We are looking among 10 crystals of space group I-4 for one with a band gap of 3.830 eV, give or take 0.200 eV. Each candidate is calculated separately with PBEsol in Quantum ESPRESSO 7.5.

Earlier calculations give the volume per atom of each candidate. The table below lists them.

```
candidate   volume per atom (Å³)
TiSnS4                    25.287
SrCaHfRuO6                12.328
CaAl2S4                   21.994
BPS4                      18.539
Ga2CdTe4                  31.181
CdCu2GeSe4                22.686
Zr2HfSiO8                 10.556
Ga2CdSe4                  25.134
HfSiSn2O8                 10.528
ScHf2TaO8                 10.787
```

The choice follows a trend seen for crystals of space group I-4. Earlier results show that a larger volume per atom mostly comes with a smaller band gap.

We start with Ga2CdTe4: 1.033 eV. That is too low, so the next pick has a smaller volume per atom: BPS4, at 18.539 Å³. It gives 2.191 eV. Too low, which points to a smaller volume per atom. ScHf2TaO8, at 10.787 Å³, gives 3.772 eV. So this crystal is the one we were looking for.